The task is to find the share of Te replaced by S at which SnTe (rock salt) has a distance to the site's neighbours of 3.1202 Å, within 0.0040 Å. I use r2SCAN calculations in the unnamed plane-wave code for it. The available runs cover 0, 3.7, 6.25 and 12.5 %, with nothing in between.

At 3.7 %, the first run comes out at 3.1320 Å. That is too high, and one run does not tell me which way to go, so I make a second run at 0 %. It gives 3.1872 Å. The value gets worse, so the direction is wrong. At 12.5 %, on the other side, I get 3.1128 Å. Since the runs at 3.7 % and 12.5 % bracket the target, I run 6.25 % in between and get 3.1305 Å. Although 3.1202 Å falls between the results for the neighbouring settings 6.25 % and 12.5 %, neither of them comes within the tolerance, so the search ends without a match. Of the two, 12.5 % comes closest with 3.1128 Å, and interpolating linearly between them puts the target near 9.9 %.